Which of the 12 crystals that contain aluminium has a minimum direct gap of 1.15 eV? A result within 0.10 eV is accepted, and the minimum direct gap is obtained for each candidate separately from HSEsol calculations in VASP 6.6.1. The geometries were taken from an earlier relaxation carried out with PBE.

Values of mean atomic mass, already available for all candidates, are listed here.

| candidate | structure | mean atomic mass (u) |
|---|---|---|
| Al2SbP | P-4m2 | 51.67 |
| ScTaAl2O7 | Cmmm | 35.62 |
| Al5As3P2 | R3m | 42.16 |
| YAl2N3 | P-3m1 | 30.82 |
| Al12SbAs9P2 | Pm | 49.24 |
| AlAgO2 | R-3m | 41.71 |
| AlBP2 | P-4m2 | 24.93 |
| Sc2AlInN4 | P3m1 | 35.97 |
| AlInAs2 | P-4m2 | 72.91 |
| AlPO4 | P2_1 | 20.33 |
| Al2GaInSb4 | P-4m2 | 90.69 |
| Al2GaInN4 | P-4m2 | 36.82 |

The selection is guided by earlier results for crystals that contain aluminium, in which a higher mean atomic mass mostly accompanies a smaller minimum direct gap. For Al2GaInSb4, taken first, the minimum direct gap comes out as 1.00 eV. As the result is too low, AlInAs2 is taken next, its mean atomic mass of 72.91 u being lower. The calculation gives 1.15 eV. This crystal is therefore the one sought, and the search is ended.